**Screening crystals that contain copper by transverse speed of sound**

The aim is to find, among 13 crystals that contain copper, a crystal whose transverse speed of sound comes to 3.01 km/s within 0.05 km/s. The transverse speed of sound of one candidate at a time is calculated with SevenNet-l3i5 in SevenNet 0.13.0.

Each candidate's mean atomic mass was already known, and these values are collected below.

```
candidate,mean atomic mass (u)
ScHfTiCuO6 (R3),43
Al4CuAg (P4/mmm),47
Cu2GeSe3 (Cm),73
Y3GaCu4O8 (C2/m),45
ScGa3Cu4O8 (P-3m1),40
ZnCuO2 (P-4m2),40
CuAgCl2 (P4/mmm),61
AlInCu2O4 (P-3m1),42
CuAgGeS3 (Cm),57
CdCu2SiSe2S2 (Fmm2),61
AlGaCu2O4 (P-3m1),36
Ga2CuAgTe2S2 (C2),79
Al2NiCu2 (R3m),48
```

Since earlier results for crystals that contain copper show that those with a higher mean atomic mass mostly have a lower transverse speed of sound, the mean atomic mass served as a guide in choosing the next candidate.

1. For Y3GaCu4O8, the first crystal tried, the result is 2.55 km/s.
2. The value falls short, so AlGaCu2O4 is calculated next, as its mean atomic mass of 36 u is lower. This gives 3.40 km/s.
3. The result is too high. A crystal with a higher mean atomic mass is chosen next, namely ScHfTiCuO6, with 43 u, and the calculation gives 2.88 km/s.
4. Since the value lies below the target, the search moves to a lower mean atomic mass and takes ScGa3Cu4O8 (40 u), which yields 3.01 km/s.

This crystal is the one that was looked for, and the search stopped here.